Which of 14 crystals that contain tungsten has a volume per atom of 18.5 Å³, within 0.6 Å³? We calculate the volume per atom of one candidate at a time with optB88-vdW in CP2K 2026.2. For each candidate, the table lists the mean atomic mass, which is known beforehand.

| candidate | structure | mean atomic mass (u) |
|---|---|---|
| TiAlCuW | F-43m | 80.6 |
| W2MoSi5Ge | Cm | 75.2 |
| Zr3WTe7Se | Pm | 119.1 |
| WMoS4 | P-3m1 | 68.0 |
| VWSi2Ge2 | P4/mmm | 72.7 |
| WMoSi3Ge | Pm | 72.8 |
| W3MoTe2Se6 | P-6m2 | 114.7 |
| TiAlWC | P-3m1 | 67.7 |
| TaWS4 | P-3m1 | 82.2 |
| WMoTe4 | P-3m1 | 131.7 |
| WMoSe4 | P-3m1 | 99.3 |
| Hf3Ti2WN6 | C2/m | 74.9 |
| WS3 | P6/mmm | 70.0 |
| V2WMoS8 | Pmm2 | 53.2 |

Among crystals that contain tungsten, a higher mean atomic mass mostly goes with a larger volume per atom, according to earlier results. The search uses this to pick its next candidate.

The search starts with TiAlCuW. Its volume per atom is 15.0 Å³.

Too low. We turn to WMoSe4, whose mean atomic mass is higher at 99.3 u, and obtain 21.4 Å³.

The last two results, joined by a straight line, suggest a mean atomic mass of about 90.8 u. Among those left, TaWS4 (82.2 u) fits best. Its result is 18.9 Å³.

That matches the target of 18.5 Å³, and the search ends after three runs.